Finding the pressure that gives Sr2CaTi3O9 (P4/mmm) a target mean nearest-neighbour distance

At which pressure does the mean nearest-neighbour distance of Sr2CaTi3O9 (P4/mmm) reach 2.1022 Å, within 0.0010 Å? Calculations with rigid-ion Morse in LAMMPS 22 Jul 2025 answer this. Calculations are available only at the following settings: 0, 1.5, 3, 4.5 and 6 GPa.

We start at 4.5 GPa and obtain 2.0852 Å. The value so far is too low. Since pressure usually brings the atoms closer together, the next run moves to 3 GPa, which gives 2.0906 Å. Drawing a straight line through the last two results puts the target near −0.2 GPa. At the nearest setting, 0 GPa, the result is 2.1022 Å. The search is complete, since the result now meets the target of 2.1022 Å within the tolerance. It used three runs.

The table below lists every run described above, in the order in which it was made.

| pressure (GPa) | mean nearest-neighbour distance (Å) |
|---|---|
| 4.5 | 2.0852 |
| 3 | 2.0906 |
| 0 | 2.1022 |